**Finding a target substitution energy among cadmium-doped crystals**

Among 17 cadmium-doped crystals, one with a substitution energy of 2.18 eV, within 0.20 eV, is sought. Calculations use PET-OMat-S in UPET, for one candidate at a time.

Earlier calculations give the change in volume per atom of each candidate. The table lists these values.

| candidate | crystal structure | defect | change in volume (%) |
|---|---|---|---|
| Al2TeC | R3m | Cd-doped, cell of 64 atoms | 0.5 |
| Ga3InP4 | Amm2 | Cd-doped, cell of 32 atoms | −0.1 |
| InCuTe2 | I-42d | Cd-doped, cell of 32 atoms | −0.4 |
| TiTaNbAl9 | Fmm2 | Cd-doped, cell of 36 atoms | 1.2 |
| ReSi | P2_13 | Cd-doped, cell of 32 atoms | 1.2 |
| In | bcc | Cd-doped, cell of 32 atoms | −0.3 |
| GaAs | zinc blende | Cd-doped, cell of 32 atoms | 1.2 |
| YSc2Ga2N5 | R-3m | Cd-doped, cell of 30 atoms | 2.4 |
| HfSiO4 | I4_1/amd | Cd-doped, cell of 36 atoms | 2.0 |
| AlIn2Sb3 | P3m1 | Cd-doped, cell of 36 atoms | −0.3 |
| RbZnF3 | cubic perovskite | Cd-doped, cell of 40 atoms | 3.0 |
| GaIn4Sb5 | R3m | Cd-doped, cell of 30 atoms | −0.4 |
| GaIn2AsP2 | P3m1 | Cd-doped, cell of 36 atoms | −0.1 |
| CsBi2 | cubic Laves | Cd-doped, cell of 24 atoms | −0.1 |
| Cu2AgSn | P-6m2 | Cd-doped, cell of 32 atoms | −0.2 |
| Al10WMo | P312 | Cd-doped, cell of 48 atoms | 0.9 |
| SnO2 | Pbcn | Cd-doped, cell of 24 atoms | 2.4 |

The choice follows a trend seen in earlier results for cadmium-doped crystals. Those with a larger change in volume per atom mostly have a higher substitution energy.

First comes Cd-doped CsBi2. Its result is 0.27 eV. Too low. The next candidate should have a larger change in volume per atom. Cd-doped Al2TeC, at 0.5 %, gives 1.31 eV. A linear estimate from the last two results points to a change in volume per atom near 1.0 %. The closest remaining candidate is Cd-doped Al10WMo (0.9 %). Its result is 1.38 eV. The result is too low. We turn to a larger change in volume per atom and choose Cd-doped TiTaNbAl9 (1.2 %). It yields 1.22 eV. Cd-doped TiTaNbAl9 does not follow the rule of thumb. Its result is further from the target. Other factors besides the change in volume per atom must matter. We go on. Since the result is too low, Cd-doped YSc2Ga2N5 comes next. Its change in volume per atom of 2.4 % is larger. The calculation gives 2.07 eV. This is the crystal that was sought.